The question is which pressure gives SF6 (Im-3m) a minimum direct gap of 5.786 eV, to within 0.010 eV, and it is answered by rev-vdW-DF2 calculations in VASP 6.6.1. Here the available settings are 0, 2, 4, 6 and 8 GPa, and results exist for no others.

We begin at 0 GPa and obtain 5.709 eV. We started at one end of the available settings, and the value there is too low. Only the settings on the opposite side can help, so the next run uses 2 GPa and yields 5.734 eV. On a straight line through the last two points, the target lies at about 6.2 GPa. The closest setting we can use is 6 GPa, and there the result is 5.863 eV. Drawing a straight line through the last two results, we expect the target near 3.6 GPa. We therefore run at 4 GPa, the closest available setting, and obtain 5.791 eV. That is the answer: 4 GPa, with a value of 5.791 eV, meets the target of 5.786 eV, found after four runs.